We ask at which share of Au replaced by Co the volume per atom of Au (fcc) reaches 15.485 Å³, within 0.300 Å³, and answer with PBEsol calculations in VASP. Here the calculation accepts only a few settings, namely 0, 25, 50, 75 and 100 %.

We start with 0 % and obtain 17.016 Å³.
Our first choice is the setting at one end of the range, and the result is too high. Only one side is left to search. We continue with 50 %, which gives 13.823 Å³.
We fit a straight line to the last two runs and read off about 24 %. The run at 25 %, nearest to that, gives 15.567 Å³.
This result meets the target within the tolerance, and the search ends.

Here are all the runs from this section, in the order we carried them out.

| share replaced (%) | volume per atom (Å³) |
|---|---|
| 0 | 17.016 |
| 50 | 13.823 |
| 25 | 15.567 |